Which of these 10 crystals of space group Pm-3n reaches a lattice parameter a of 4.807 Å within 0.020 Å? Running them in turn with PET-OMat-S in UPET.

Candidates and their mean atomic mass, known in advance:

```json
[
  {"candidate": "In3Au", "mean atomic mass (u)": 135.36},
  {"candidate": "V3Ga", "mean atomic mass (u)": 55.64},
  {"candidate": "V3Ir", "mean atomic mass (u)": 86.26},
  {"candidate": "VGe3", "mean atomic mass (u)": 67.21},
  {"candidate": "V3Al", "mean atomic mass (u)": 44.95},
  {"candidate": "Nb3Ga", "mean atomic mass (u)": 87.11},
  {"candidate": "AgMo3", "mean atomic mass (u)": 98.93},
  {"candidate": "Ta3Ge", "mean atomic mass (u)": 153.87},
  {"candidate": "IrMo3", "mean atomic mass (u)": 120.02},
  {"candidate": "Ta3Ga", "mean atomic mass (u)": 153.14}
]
```

We pick using a trend seen before in crystals of space group Pm-3n. Those with a higher mean atomic mass mostly have a larger lattice parameter a. The trend is not assumed beyond crystals of space group Pm-3n. First calculation, Ta3Ga: 5.198 Å. Over target, so lower mean atomic mass next. Candidate AgMo3, mean atomic mass 98.93 u. Result: 5.042 Å. The value is too high. With a lower mean atomic mass of 67.21 u, VGe3 is next and gives 5.083 Å. VGe3 moved away from the target, against the rule of thumb. So mean atomic mass is not all that counts. Search continues. Over target, so lower mean atomic mass next. Candidate V3Al, mean atomic mass 44.95 u. Result: 4.807 Å. This crystal is the one we wanted. Search done after four runs.